### Tuning the volume per atom of Ge2SnPb (Pmm2) by biaxial strain in the (100) plane

Goal: a volume per atom of 29.58 Å³ for Ge2SnPb (Pmm2), within 0.03 Å³, set by biaxial strain in the (100) plane. All runs are PBEsol calculations in the unnamed plane-wave code. The answer must come from runs at -2.4, -1.6, -0.8 and 0 %, since these are the only settings that can be computed.

Starting at 0 % gives 30.05 Å³.

Stretching a crystal usually gives it more volume. As the value is too high, -1.6 % is the next setting to try. It gives 29.58 Å³.

With this result inside the tolerance, the search ends. It took two runs.